Among 8 crystals that contain barium, the aim is to find one whose effective hole mass equals 1.136 mₑ to within 0.060 mₑ. Candidates are calculated one after another with PBEsol in the unnamed plane-wave code. The band gap of the candidates, as obtained in earlier calculations, is summarised in the following table.

| candidate | structure | band gap (eV) |
|---|---|---|
| BaNa2SiSe4 | I-42m | 2.18 |
| Ba3ZrSn2O9 | P4/mmm | 1.60 |
| BaPIO2 | Cmcm | 1.80 |
| BaSr3Sb2O | I4mm | 0.69 |
| BaSr2CaSb2O | I4mm | 0.80 |
| Ba4PbO5 | I4/m | 2.09 |
| BaCa3Sb2O | I4mm | 0.66 |
| Ba5SeS4 | C2/m | 1.95 |

For crystals that contain barium, earlier results indicate that the band gap and the effective hole mass mostly rise together: a larger band gap tends to accompany a larger effective hole mass. The choice of candidates follows this.

Starting with BaCa3Sb2O, the effective hole mass is found to be 0.208 mₑ. This result is too low, so the next candidate has a larger band gap: Ba3ZrSn2O9, with 1.60 eV. It gives 1.828 mₑ. To bring the value down, the next candidate is BaSr2CaSb2O, with a smaller band gap of 0.80 eV. Its result is 0.236 mₑ. Taken together with the rule that guided the search, the results so far place the band gap of the wanted crystal between 0.80 eV and 1.60 eV. None of the untried candidates has a band gap in that interval, so the search ends here after three runs. The closest result was that of Ba3ZrSn2O9, at 1.828 mₑ.